**Tuning the density of Sr2NbRuO6 (C2/m) by strain along [010] under uniaxial stress**

We searched for the strain along [010] under uniaxial stress that brings the density of Sr2NbRuO6 (C2/m) to 5.964 g/cm³ within 0.005 g/cm³, calculating each setting with SevenNet-0 in SevenNet. The available runs are restricted to -2, -1, 0, +1 and +2 %, and intermediate settings were not computed.

We started at +2 %, which gives 5.897 g/cm³. It is known that stretching a crystal usually lowers its density. As the value so far is too low, the search turned to 0 %, where the result was 5.941 g/cm³. A straight line through the last two runs reaches the target at about -1.0 %. The nearest available setting is -1 %, which gives 5.965 g/cm³. This lies within the tolerance around the target of 5.964 g/cm³, so the search ends after three runs.